### Search over strain along [001] under uniaxial stress for a chosen volume per atom of Hf2Si2SeS (P4mm)

The task is to find the strain along [001] under uniaxial stress at which Hf2Si2SeS (P4mm) has a volume per atom of 17.429 Å³, to within 0.008 Å³. I use MACE-MPA-0 in MACE for the runs. The available settings are 0, +0.5, +1 and +1.5 %. I cannot run the calculation at any other value.

I start at 0 %, which gives 17.330 Å³.

The value so far is too low. Since stretching a crystal usually gives it more volume, I moved to +1 %, which gave 17.432 Å³.

The search is complete after two runs, as the result falls within the tolerance.